Screening crystals that contain zinc by formation energy

Which of 11 crystals that contain zinc has a formation energy of -0.4371 eV/atom, within 0.0600 eV/atom? Each candidate is calculated in turn. The calculations use PBEsol in the unnamed code.

The table below shows the mean nearest-neighbour distance for each candidate. These values come from earlier calculations.

| candidate | mean nearest-neighbour distance (Å) |
|---|---|
| MgZn2Cd3Te6 (P31m) | 2.7040 |
| MgZn4SeS4 (R3m) | 2.3411 |
| ZnCd3S4 (P3m1) | 2.4444 |
| MgZnSeS (R3m) | 2.4063 |
| MgZnCd3O5 (Cm) | 2.0332 |
| ZnFe2Co4Si (P4/nmm) | 2.3884 |
| Zn3Al3SbAs2Se3 (Cm) | 2.4489 |
| Mn3ZnGe2 (P6/mmm) | 2.4585 |
| ZnCdSi2Bi4 (I-4) | 2.7131 |
| ZnAlSbSe (R3m) | 2.5065 |
| ZnAl2SiO6 (P4/mmm) | 1.9039 |

Earlier results cover crystals that contain zinc. In them, a higher formation energy usually accompanies a larger mean nearest-neighbour distance. That trend guides which candidate comes next.

The first candidate is MgZnSeS. Its formation energy comes out at -1.0347 eV/atom.

The result is below the target. So a crystal with a larger mean nearest-neighbour distance comes next: MgZn2Cd3Te6, at 2.7040 Å. It yields -0.4473 eV/atom.

That is the crystal looked for. No further candidates are needed.